Goal: an ionisation energy of 5.620 eV, with a tolerance of 0.060 eV. Candidates: 14 films with (110) faces that contain antimony. Method: HSE06 in VASP, one crystal per run. These calculations used structures already relaxed with PBEsol.

Candidates and their band gap, from earlier calculations:

```
candidate          crystal structure                     film  band gap (eV)
Ga2BiSb(110)                       –   9 Å, Bi at the surface          0.925
BeSnSb2(110)                       –  11 Å, Sb at the surface          0.306
In3SbAs2(110)                      –  13 Å, Sb at the surface          0.974
Ti2Rh2SbAs(110)                    –   8 Å, Sb at the surface          0.433
AlSb(110)                zinc blende                    4.4 Å          2.026
Ga2SbAs(110)                       –   9 Å, As at the surface          1.248
Be5Sn5Sb6As4(110)                  –  11 Å, As at the surface          0.475
In5Sb2As3(110)                     –  11 Å, Sb at the surface          1.025
Al3Sb2P(110)                       –   13 Å, P at the surface          1.229
Al2SbAs(110)                       –   8 Å, Sb at the surface          1.153
ScPdSb(110)             half-Heusler                   11.1 Å          0.256
Ga2SbP(110)                        –   8 Å, Sb at the surface          0.706
LuNiSb(110)             half-Heusler                    4.4 Å          0.625
GaSb(110)                          –   9 Å, Sb at the surface          1.183
```

Earlier results for films with (110) faces that contain antimony show that a larger band gap mostly goes with a higher ionisation energy. This guides the choice.

First up: GaSb(110). Result: 4.894 eV. The last result is below the target, so the search moves to a larger band gap. AlSb(110), with 2.026 eV, gives 5.595 eV. This is the crystal that was looked for.